# Screening films with (10-10) faces for a target surface energy

We sought, among 10 films with (10-10) faces, a crystal with a surface energy of 0.34 J/m² to within 0.06 J/m². Candidates were calculated one after another with SevenNet-l3i5 using SevenNet 0.13.0.

The following table gives the mean nearest-neighbour distance of the candidates, taken from earlier calculations.

| candidate | crystal structure | film | mean nearest-neighbour distance (Å) |
|---|---|---|---|
| Lu4Zn2CuIr(10-10) | R-3m | 5.5 Å | 2.74 |
| HfTi2CN2(10-10) | P-3m1 | 8.0 Å | 2.03 |
| VMoN2(10-10) | P-3m1 | 9.6 Å | 2.06 |
| In6SbAs3P2(10-10) | P31m | 12.9 Å | 2.62 |
| KAgBr2(10-10) | P-3m1 | 11.0 Å | 2.97 |
| MgZnO2(10-10) | R-3m | 4.3 Å | 1.92 |
| CdS(10-10) | wurtzite | 10.7 Å | 2.51 |
| Ni2Ge3(10-10) | P-3m1 | 7.0 Å | 2.36 |
| GaInO3(10-10) | P6_3/mmc | 8.6 Å | 1.99 |
| MgTe(10-10) | NiAs type | 14.5 Å | 2.95 |

Earlier results establish a tendency within films with (10-10) faces: those with a larger mean nearest-neighbour distance mostly have a lower surface energy. The candidates were chosen with this in mind. The calculation for Lu4Zn2CuIr(10-10), taken first, gives 0.90 J/m². To lower the result, we selected a crystal with a larger mean nearest-neighbour distance: KAgBr2(10-10), at 2.97 Å. Its calculation yields 0.08 J/m². Linear estimation from the two most recent results points to a mean nearest-neighbour distance of about 2.90 Å. Among the remaining crystals, MgTe(10-10), with 2.95 Å, is closest and gave 0.29 J/m². This crystal thus satisfies the target of 0.34 J/m² within the tolerance and is the one sought.